Effect of thickness of a film with (11-20) faces on the mean nearest-neighbour distance of TiSiC2 (R3m)

The thickness of a film with (11-20) faces at which TiSiC2 (R3m) attains a mean nearest-neighbour distance of 1.8886 Å, within 0.0008 Å, is sought through calculations with PBEsol in GPAW. Values exist only at 4.8, 6.3, 7.9 and 9.5 Å, with no intermediate settings.

Run one, at 6.3 Å, gives 1.8756 Å. This is too low, and the direction is not yet known, so a second run is made at 9.5 Å, giving 1.8913 Å. With the target bracketed by 6.3 Å and 9.5 Å, a run at 7.9 Å yields 1.8886 Å. This meets the target within the tolerance and concludes the search.